## Screening crystals of space group P2/m for a target Fermi velocity

This search looks for a crystal with a Fermi velocity of 4.622 ×10⁵ m/s, within 0.080 ×10⁵ m/s, among 10 crystals of space group P2/m. The Fermi velocity is calculated with PBE in SIESTA 5.4.2, one candidate at a time. The following table lists the volume per atom of each candidate. These values come from earlier calculations.

\begin{tabular}{lr}
\hline
candidate & volume per atom (Å³) \\
\hline
NiPtRu2 & 13.66 \\
NiCu2Ag & 13.22 \\
FeNiPtIr & 13.56 \\
Al3Pt & 16.67 \\
NiPtMo2 & 14.58 \\
Ni3Pt & 12.48 \\
FeCoNiPt & 12.59 \\
PtIr3 & 15.12 \\
FeNiPdPt & 13.69 \\
Fe2NiPt & 12.84 \\
\hline
\end{tabular}

For crystals of space group P2/m, earlier results show a trend. Where the volume per atom is larger, the Fermi velocity is mostly higher. The choice of candidates follows this trend. The first candidate is FeCoNiPt. Its Fermi velocity comes out as 3.202 ×10⁵ m/s. The value is too low. NiPtMo2 is calculated next, because its volume per atom of 14.58 Å³ is larger. The result is 4.344 ×10⁵ m/s. A linear estimate from the last two results points to a volume per atom of about 15.06 Å³. The closest remaining candidate is PtIr3, with 15.12 Å³. Its result is 4.601 ×10⁵ m/s. The sought crystal has been found. No further candidates are checked.